A search over the biaxial strain in the (001) plane for a target volume per atom in TiPtSi (half-Heusler)

The aim is a volume per atom of 17.03 Å³ for TiPtSi (half-Heusler), within 0.02 Å³, by changing the biaxial strain in the (001) plane. Each setting was calculated with PW91, using GPAW 26.7.0. Since the calculations can only be done at -2.4, -1.6, -0.8 and 0 %, the question really comes down to which of these settings gets closest.

I started at 0 %, which gives 17.13 Å³.
The current result is too high, and stretching a crystal usually gives it more volume. Putting those two together, the next setting to try was −1.6 %. It gave 16.92 Å³.
The last two points, joined by a straight line, hit the target at about −0.76 %. The nearest setting to that is −0.8 %, which comes out at 17.03 Å³.
This is close enough to the target of 17.03 Å³, and the search ends after three runs.